Adjusting pressure to reach a target band gap in LiAlO2 (R-3m)

The aim is to find the pressure that brings the band gap of LiAlO2 (R-3m) to 6.62 eV, within a tolerance of 0.01 eV. The calculations are carried out with PBEsol in FLEUR MaX-R8.1. The accessible settings are limited to 0, 1.5, 3 and 4.5 GPa, and the answer is therefore confined to these values.

A first calculation was made at 0 GPa. It gave 6.33 eV.

Since the first run already sat at the end of the range and fell short of the target, the only settings left to test are on the opposite side. Setting 3 GPa was taken next and gave 6.53 eV.

A linear estimate from the last two results places the target near 4.3 GPa. The run at 4.5 GPa, the closest setting available, gave 6.63 eV.

This result falls within the accepted tolerance around the target of 6.62 eV. No further setting was tested.